Calculations with PBEsol in Quantum ESPRESSO were used to determine the pressure for which NaInSe2 (R-3m) reaches a phonon-limited electron mobility at 300 K of 91.73 cm²/(V s), within 1.00 cm²/(V s). For the mobility, the bands were fitted to HSE06 in VASP, and the electron–phonon couplings come from a GGA in Quantum ESPRESSO. The available runs are restricted to 0, 1, 2 and 4 GPa, and intermediate settings were not computed.

A first calculation at 0 GPa yields 78.15 cm²/(V s).

With the first run at an extreme setting giving too low a value, there was only one way to go, and 1 GPa was run next, giving 86.09 cm²/(V s).

A linear estimate from the last two runs points to about 1.7 GPa. We used 2 GPa, as near to this as possible, and found 92.30 cm²/(V s).

The target, 91.73 cm²/(V s), is thus reached within the tolerance after three runs, and the search ends.